For Au3Pd2Ir (C2/m) I look for the biaxial strain in the (100) plane that brings the density to 17.762 g/cm³, give or take 0.010 g/cm³, using PBEsol in VASP 6.6.1. The settings available to me are -2.4, -1.6, -0.8 and 0 %, and no others.

At -1.6 % the first run gives 17.846 g/cm³. The value so far is too high. Since stretching a crystal usually lowers its density, I moved to -0.8 %, which gives 17.756 g/cm³. That is inside the tolerance, and I need no further runs. By interpolation between runs, I put the exact crossing of 17.762 g/cm³ at about -0.853 %.